Search over share of Ga replaced by In for GaAlN2 (P3m1). Goal: volume per atom 11.1 Å³ ± 0.1 Å³. Each run uses SevenNet-l3i5+D3(BJ) in SevenNet. The available settings are limited to 0, 25, 50, 75 and 100 %.

The first run, at 50 %, gives 11.9 Å³.

Since the value is too high and a single run gives no direction, the next run is at 75 %. Result: 12.4 Å³.

The last two runs, joined by a straight line, put the target near 10 %. The run at 0 %, the closest setting available, gives 10.9 Å³.

Since the target falls between the results at 0 % and 50 %, the next run is at 25 %. It gives 11.4 Å³.

The search stops with no accepted setting. The results for 0 % and 25 %, which are neighbouring settings, enclose the target of 11.1 Å³, but both miss the tolerance. 0 % gives the nearest value, 10.9 Å³. A linear estimate places the target near 10 %.